Target: a density of 9.77 g/cm³ for Ni2AgSn (Heusler), within 0.01 g/cm³. Setting varied: strain along [111] under uniaxial stress. Each run is calculated with PET-MAD-S 1.6 in UPET. Calculations can be performed at -3, -1.5, 0, +1.5 and +3 % only.

A first calculation at −3 % gives 9.97 g/cm³. The result is too high, and because stretching a crystal usually lowers its density, the search moves to −1.5 %. This run gives 9.90 g/cm³.

A straight line through the last two runs reaches the target at about +1.3 %. The nearest available setting is +1.5 %, which gives 9.77 g/cm³. With this result inside the tolerance, the workflow finishes after three runs.

The complete sequence of runs, as performed, is given in the table that follows.

```
strain (%)  density (g/cm³)
−3                     9.97
−1.5                   9.90
1.5                    9.77
```